# Screening crystals of space group Cm that contain nitrogen for a target Debye temperature

This example shows how to search 14 crystals of space group Cm that contain nitrogen for a Debye temperature of 120.21 K, to within 20.00 K, by calculating the Debye temperature of one candidate at a time with PET-MAD-S 1.6 in UPET.

Before we begin, it helps to look at the volume per atom of each candidate, known from earlier calculations.

\begin{tabular}{lr}
\hline
candidate & volume per atom (Å³) \\
\hline
ScAl4GaN6 & 11.19 \\
Ba2Sn2N3F3 & 16.57 \\
Ta3NbN5 & 11.24 \\
Ta5NbN3 & 13.37 \\
Ta4WMoC2N4 & 11.37 \\
Ba3SrSi4N8 & 14.91 \\
Ag3Te2C3SN3 & 27.14 \\
Zr3Hf3CN5 & 11.94 \\
Zr3NbMo2N6 & 11.47 \\
Al3GaPN3 & 12.66 \\
Nb3VN5 & 10.81 \\
AlGa3PN3 & 13.14 \\
Sc2AlGaN4 & 10.14 \\
HfMo2N3 & 10.72 \\
\hline
\end{tabular}

In earlier results for crystals of space group Cm that contain nitrogen, the volume per atom and the Debye temperature mostly move in opposite directions, with a larger volume per atom going with a lower Debye temperature. This tells us which candidate to pick.

The first candidate is Ba3SrSi4N8. Its Debye temperature comes out as 355.09 K. The result is above the target, so the next candidate should have a larger volume per atom. We choose Ba2Sn2N3F3, with 16.57 Å³, and get 346.59 K. We are above the target, so we go to Ag3Te2C3SN3, whose volume per atom is larger at 27.14 Å³. This gives 134.00 K. This is close enough, so this crystal is our answer after three runs.